Screening crystals of three elements for their volume per atom

Which of 11 crystals of three elements has a volume per atom of 11.291 Å³, within 0.800 Å³? To find out, the volume per atom is calculated with PET-OMat-S in UPET for one candidate at a time. Before the search begins, the mean atomic mass is known for all candidates. The values are listed below.

\begin{tabular}{lrr}
\hline
candidate & structure & mean atomic mass (u) \\
\hline
Mn2CoSi & F-43m & 49.22 \\
SrIn2Si2 & P4mm & 74.69 \\
NbGeSb & P4/nmm & 95.77 \\
RuOsP4 & P2\_1/c & 69.20 \\
CdPb3Te4 & P4/mmm & 155.55 \\
W3Mo5N8 & C2/m & 71.46 \\
FeNi2Pt3 & P2/m & 126.41 \\
GaInN2 & Cmmm & 53.14 \\
FePtB2 & Imma & 68.14 \\
YNiSi3 & Cmmm & 46.37 \\
LaAgAu & P-6m2 & 147.92 \\
\hline
\end{tabular}

The search is guided by a trend seen in earlier results for crystals of three elements, namely that those with a higher mean atomic mass mostly also have a larger volume per atom.

Our first calculation is for LaAgAu, and the result is 24.714 Å³.

The result lies above the target, and we therefore turn to a crystal with a lower mean atomic mass: NbGeSb, whose mean atomic mass is 95.77 u. It gives 19.513 Å³.

This is too high, so the next candidate should have a lower mean atomic mass. We take GaInN2, with a mean atomic mass of 53.14 u, and obtain 11.476 Å³.

The result agrees with the target within the tolerance, so the search ends with this crystal.